Consider CoAgSi2 (Pmc2_1). Calculations with PBEsol in Quantum ESPRESSO 7.5 are used to find the biaxial strain in the (100) plane at which its mean nearest-neighbour distance equals 2.306 Å, to within 0.001 Å. The setting cannot be varied freely here, because results can be obtained at -3, -2, -1 and 0 % and at no other values.

At 0 %, the starting point, the result is 2.320 Å. At this stage the value is too high. It is known that stretching a crystal usually moves its atoms apart, and so the setting -2 % should bring the value closer to the target. The run gives 2.305 Å. The result is within the tolerance of the target, so we stop here, having made two runs. An interpolation between the runs places the exact value of 2.306 Å at about -1.87 %.